For Nb (bcc), the lattice parameter a should reach 3.309 Å, within 0.004 Å. The task is to find the pressure at which this happens. Each run is a PBE calculation in ABINIT. The set of possible settings is 0, 4, 8 and 16 GPa, and no others can be run.

At 4 GPa, the first run gives 3.286 Å.
So far the result is too low. Since pressure usually shortens the lattice parameters, the next setting should be 0 GPa. The run with 0 GPa gives 3.310 Å.
The result matches 3.309 Å within the tolerance. So the search stops after two runs.